Calculations with PBEsol in VASP are made one candidate at a time, to find which of 13 crystals of four elements has a formation energy of -2.6012 eV/atom, within 0.0900 eV/atom. The table below lists the volume per atom of each candidate, taken from earlier calculations.

| candidate | structure | volume per atom (Å³) |
|---|---|---|
| ZrNbPb2O6 | P4/mmm | 13.70 |
| CuP2HO6 | R32 | 7.35 |
| W2MoSnO8 | Immm | 11.50 |
| ZrSi2GeO8 | I-4m2 | 10.22 |
| ZrTi2MoS8 | C2/m | 18.94 |
| Al2Ga3Sb4N | Imm2 | 24.11 |
| Mg4PNCl2 | I-4m2 | 16.97 |
| ZnGaAuO4 | R3m | 11.75 |
| Al2InAsN2 | I-4m2 | 15.62 |
| InCu2Au2Bi | I4mm | 18.51 |
| Al3GaPN3 | Cm | 12.68 |
| Al4AsPN2 | Pm | 15.42 |
| MnNiAsBr | P3m1 | 16.96 |

A useful pattern holds for crystals of four elements in earlier results: a larger volume per atom mostly comes with a higher formation energy.

Starting with Al2Ga3Sb4N, the calculation gives -0.0103 eV/atom. Above the target, then. Next in line is ZrSi2GeO8, chosen for its smaller volume per atom of 10.22 Å³, and it gives -2.5726 eV/atom. That matches the target of -2.6012 eV/atom, so this crystal is the one sought.